Matching a target formation energy within crystals of space group I4/m that contain tellurium

To find a crystal among 11 crystals of space group I4/m that contain tellurium with a formation energy of -1.287 eV/atom to within 0.050 eV/atom, sequential PET-OMAD-S calculations were carried out in UPET. The volume per atom of each candidate, known from earlier calculations, is listed below.

```
candidate	volume per atom (Å³)
Zr5Te4	24.4
B2Te5	25.4
CdPb4Te5	32.1
Hf5Te4	23.4
Mg2CdWTe6	29.3
Mg5TeS4	19.1
Tl2TeS4	27.5
Tl2Te5	33.9
In2Te5	33.2
Y5AuTe4	27.5
Mg5TeSe4	21.3
```

Among crystals of space group I4/m that contain tellurium, a larger volume per atom had mostly gone with a higher formation energy in earlier results, and this was used to select the next candidate. We began with Zr5Te4, which gave -0.917 eV/atom. Since the value exceeded the target, the next candidate was chosen with a smaller volume per atom. The calculation for Hf5Te4 (23.4 Å³) yielded -0.702 eV/atom. Against the expected tendency, Hf5Te4 gave a value further from the target. The volume per atom was therefore not the only factor, and the search went on. As the result was too high, Mg5TeS4 followed, with a smaller volume per atom of 19.1 Å³. It gave -1.306 eV/atom. This value fell within the tolerance, so the crystal was accepted and the search was concluded.